Among crystals that contain germanium, a crystal with the right estimated Vickers hardness

This search aims to find which of 12 crystals that contain germanium reaches an estimated Vickers hardness of 1.6 GPa, to within 0.4 GPa. The calculations use SevenNet-0 in SevenNet, one crystal after another.

For every candidate, the mean nearest-neighbour distance is known from previous calculations, as the following table shows.

```
candidate           mean nearest-neighbour distance (Å)
Si2Ge3Sn (I-4m2)                                 2.4696
Si3Ge8Sn6C3 (Pm)                                 2.3036
Ge2SnN4 (R3m)                                    2.0042
Si2Ge2Sn (Cm)                                    2.4477
Si5Ge3Sn2 (Cm)                                   2.4495
Ge3Sn3N8 (P-6)                                   1.9147
Si5Ge6Sn (Pmm2)                                  2.4394
GeSn (zinc blende)                               2.6910
SiGe4SnN8 (R3m)                                  1.9213
GeSn2N4 (Pm)                                     1.9567
Si9Ge (I-4)                                      2.3700
Si3Ge2SnN8 (C2)                                  1.7821
```

Past results for crystals that contain germanium suggest that a larger mean nearest-neighbour distance mostly comes with a lower estimated Vickers hardness. The search leans on that tendency when picking candidates.

For Si2Ge3Sn, the first crystal tried, the result is 2.9 GPa.

The value lies above the target. A larger mean nearest-neighbour distance is needed, and GeSn, with 2.6910 Å, gives 1.8 GPa.

This is within the tolerance of the target value, so this crystal is the answer.